Setting the volume per atom of SrTiO3 (I4/mcm) by varying the biaxial strain in the (001) plane

This part of the report searches for the biaxial strain in the (001) plane that gives SrTiO3 (I4/mcm) a volume per atom of 12.10 Å³, within 0.02 Å³, based on calculations with MACE-MPA-0 in MACE. Only the settings -3, -2, -1 and 0 % were available for the runs.

Starting at 0 %, the calculation returns 12.25 Å³. It is known that stretching a crystal usually gives it more volume. As the current value was too high, this pointed towards -2 %, and that run returned 11.95 Å³. Drawing a straight line through the last two results, the target would be reached at about -1.0 %. The closest setting available is -1 %, and it gives 12.10 Å³. That is within the tolerance, so this run concluded the search.